# Determination of the pressure required for a given change in volume per atom of HgPbS2 (R-3m)

We determine the pressure for which the change in volume per atom of HgPbS2 (R-3m) comes to −2.917 %, within 0.300 %, by a sequence of calculations with PET-OMAD-S in UPET 0.3.1. At settings other than 2, 4, 6 and 8 GPa, no runs could be done.

A first run is made at 6 GPa. It gives −7.582 %. The result falls short of the target, and one run alone does not show which way the setting should change. A second run at 4 GPa gives −5.380 %. By a linear estimate based on the last two runs, the target lies at about 1.8 GPa. The next run is therefore at 2 GPa, with the result −2.889 %. The deviation from the target is now within the tolerance, and the search is concluded.